The question here is which of 10 crystals that contain scandium has a density of 4.185 g/cm³, within 0.090 g/cm³. The density is calculated with PET-OMat-S in UPET 0.3.1, one candidate at a time. For every candidate the mean atomic mass is already available, as shown in the following table.

| candidate | mean atomic mass (u) |
|---|---|
| Ca2Mg2ScHfGe4 (Amm2) | 64.27 |
| Sc3GaN4 (Pm) | 32.58 |
| Y2Sc3N5 (I4/mmm) | 38.27 |
| ScVGe4 (F222) | 64.40 |
| ScAlIn2N4 (P2/c) | 44.70 |
| Sc6AlGaC2 (P4/mmm) | 39.05 |
| YSc7N8 (P2/m) | 32.23 |
| La2ScAlO6 (P4/mmm) | 44.58 |
| Sc2ZnGa (Heusler) | 56.25 |
| Sc3AlN4 (Cmmm) | 27.23 |

Among crystals that contain scandium, a higher mean atomic mass has mostly gone with a higher density in earlier results. That helped decide which candidate to try.

1. Starting with Y2Sc3N5, the result was 4.922 g/cm³.
2. That is too high, so the next candidate has a lower mean atomic mass: YSc7N8, with 32.23 u. It gave 4.484 g/cm³.
3. Drawing a straight line through the last two results, the target should lie near a mean atomic mass of 28.11 u. The closest remaining candidate is Sc3AlN4 (27.23 u), which gave 4.174 g/cm³.

Since that is close enough to 4.185 g/cm³, this crystal is the one the search was meant to find, and the search ends after three runs.